Crystals that contain tin with a desired density of states near the Fermi level

This search identifies, among 10 crystals that contain tin, a crystal whose density of states near the Fermi level equals 0.25 states/eV per atom within 0.01 states/eV per atom, calculating one candidate at a time (GFN1-xTB, tblite).

Previously calculated volumes per atom of the candidates are given below.

```json
[
  {"candidate": "Si7Sn", "structure": "P3m1", "volume per atom (Å³)": 23.03},
  {"candidate": "Si3Ge3SnC", "structure": "Cm", "volume per atom (Å³)": 20.31},
  {"candidate": "Si3SnC4", "structure": "Cm", "volume per atom (Å³)": 11.73},
  {"candidate": "GeSnC8", "structure": "R3m", "volume per atom (Å³)": 8.37},
  {"candidate": "Ge7Sn", "structure": "R3m", "volume per atom (Å³)": 25.26},
  {"candidate": "Si6SnC3", "structure": "Cm", "volume per atom (Å³)": 14.30},
  {"candidate": "Si4GeSnC4", "structure": "Imm2", "volume per atom (Å³)": 13.23},
  {"candidate": "Si8SnC", "structure": "R3m", "volume per atom (Å³)": 20.55},
  {"candidate": "Si4Ge2SnC3", "structure": "I-4m2", "volume per atom (Å³)": 15.58},
  {"candidate": "SiGe6Sn", "structure": "R3m", "volume per atom (Å³)": 25.01}
]
```

Earlier results show that crystals that contain tin with a larger volume per atom mostly have a lower density of states near the Fermi level. The selection follows this trend.

The first candidate, GeSnC8, gives 0.39 states/eV per atom.

The value is too high. Si4Ge2SnC3, with a larger volume per atom (15.58 Å³), gives 0.10 states/eV per atom.

From a straight line through the last two points, the target lies at a volume per atom near 11.85 Å³. We calculate Si3SnC4 (11.73 Å³) and obtain 0.25 states/eV per atom.

This crystal is the one sought, and the search ends.